Aim: find which of 13 crystals of space group R3m reaches a density of 3.787 g/cm³, give or take 0.200 g/cm³. Method PET-OMat-S, program UPET 0.3.1, one crystal at a time. Known mean atomic mass of each candidate:

```
candidate   mean atomic mass (u)
VGe2Sb                        79
Zn2Cd5S7                      66
MgHgTeSe                     108
WSiC2                         59
ZrVWC2                        70
Li2MgSiGe2                    35
Ga3BSb4                       88
Al5Sb2As2P                    56
Si2Ge3                        55
Si5Sn2                        54
KLuTeS                        93
TiTaNb2Ir8                   163
CaZrPN                        44
```

Earlier results for crystals of space group R3m show that those with a higher mean atomic mass mostly have a higher density. I use this to choose the next candidate.

The first crystal I calculate is VGe2Sb, with a density of 6.561 g/cm³. Above target, so I go to Si5Sn2, with a lower mean atomic mass of 54 u, and get 3.662 g/cm³. This is the crystal I was looking for, and the search ends after two runs.